Screening crystals of the NiAs type by volume per atom

The question is which of 13 crystals of the NiAs type has a volume per atom of 22.3 Å³, within 0.6 Å³. The volume per atom is calculated for one candidate at a time with SevenNet-l3i5 in SevenNet.

Each candidate's mean atomic mass is already available and appears in the table below.

```
candidate  mean atomic mass (u)
AgSn                     113.29
NaSb                      72.38
NbN                       53.46
MgTe                      75.95
NiSe                      68.83
NiS                       45.38
AuSn                     157.84
PdTe                     117.01
CrN                       33.00
MnS                       43.50
CoSi                      43.51
NiTe                      93.15
TiSb                      84.81
```

For crystals of the NiAs type, earlier results suggest that a higher mean atomic mass mostly goes with a larger volume per atom, and the choice of candidates follows this. First candidate: CrN, with a volume per atom of 8.0 Å³. Too low, so I pick PdTe, whose mean atomic mass is higher at 117.01 u. Its result is 22.1 Å³. So this is the crystal that fits the target of 22.3 Å³. The search ends after two runs.